# Screening crystals of space group P4/mmm by bulk modulus: a guide for beginners

In this example we have 12 crystals of space group P4/mmm and want to find one whose bulk modulus is 258 GPa, within 9 GPa. The bulk modulus is calculated for one candidate at a time, using PBE in SIESTA.

Earlier calculations have already provided the volume per atom for every candidate, as shown in the table below.

```
candidate,volume per atom (Å³)
Li5GaTeN2,16.3
Hf2CN,12.2
Pb2SeS,29.2
Al3Cu,15.1
CdHgS2,21.4
Mg2AsH,16.9
Ba2SeS,35.5
BeHgS2,18.1
LiHgO,13.6
TaCo2Ru,13.0
SrCa2La,41.7
Cs5ICl4,44.6
```

Earlier results for crystals of space group P4/mmm show that those with a larger volume per atom mostly have a lower bulk modulus, and we can use this to guide our choice.

1. For LiHgO, the first candidate, the result is 77 GPa.
2. This is too low, so we next try a crystal with a smaller volume per atom: Hf2CN, whose volume per atom is 12.2 Å³. It gives 255 GPa.

This crystal therefore meets the target of 258 GPa within the tolerance, and the search stops after two runs.